There are 11 films that contain tin. We need one with a surface energy of 0.45 J/m² within 0.05 J/m². Each candidate is run separately with PET-OMat-S in UPET.

The candidates and their mean nearest-neighbour distance, as found in earlier calculations, are as follows.

| candidate | crystal structure | film | mean nearest-neighbour distance (Å) |
|---|---|---|---|
| TiCo2Sn(110) | Heusler | 4.2 Å | 2.37 |
| Mo3Sn(0001) | P6_3/mmc | 4.7 Å | 2.66 |
| SnPb4TeSe4(010) | R3m | 4.3 Å | 2.86 |
| Ni3Sn2Sb2(001) | C2/m | 10.4 Å | 2.54 |
| SnPbSe2(100) | P4/nmm | 8.7 Å | 2.86 |
| AuPdSn8(100) | C222 | 13.2 Å | 2.78 |
| VSnO4(100) | Cmmm | 9.7 Å | 1.94 |
| Ni3Sn(100) | Pmmn | 10.5 Å | 2.56 |
| NiPdSn2(100) | Pmn2_1 | 5.8 Å | 2.58 |
| SnPb4Se5(100) | I4/mmm | 6.4 Å | 2.88 |
| SnAs(110) | rock salt | 16.2 Å | 2.81 |

In earlier results for films that contain tin, mean nearest-neighbour distance and surface energy mostly move in opposite directions. A larger mean nearest-neighbour distance points to a lower surface energy. The next candidate is picked on that basis. Start: TiCo2Sn(110), with a surface energy of 1.46 J/m². The result is above target. We move to a larger mean nearest-neighbour distance and pick SnPb4Se5(100) (2.88 Å). Result: 0.46 J/m². This is the crystal that was looked for. The search ends after two runs.